## Share of B replaced by Al as a control on the bulk modulus of BP (zinc blende)

Using PBEsol in VASP 6.6.1, we look for the share of B replaced by Al that brings the bulk modulus of BP (zinc blende) to 106 GPa, allowing a tolerance of 4 GPa. Calculations are available only at the following settings: 0, 33.3, 66.7 and 100 %.

A first calculation at 100 % gives a value of 87 GPa.

Starting from an end setting, the search obtained a value below the target, so only settings on the opposite side remain under consideration. Of these, 66.7 % is taken next and gives 104 GPa.

The value falls within the tolerance, and the search stops here, having used two runs.